This entry seeks the share of Sb replaced by Bi at which Ge2Sb2Te5 (Cm) has a lattice parameter b of 6.193 Å. A deviation of 0.004 Å is accepted. The runs use MACE-MPA-0 in MACE. The permitted settings are 0, 25, 50, 75 and 100 %. Runs at other settings are not possible.

Run one is at 0 %. It gives 6.143 Å.

The first setting tried was the outermost one available. The value it produced was too low. Only one direction is left open. The next run uses 25 % and returns 6.165 Å.

A straight line through the last two runs reaches the target at about 57 %. The nearest available setting is 50 %. It gives 6.191 Å.

The tolerance is met. The search is complete after three runs.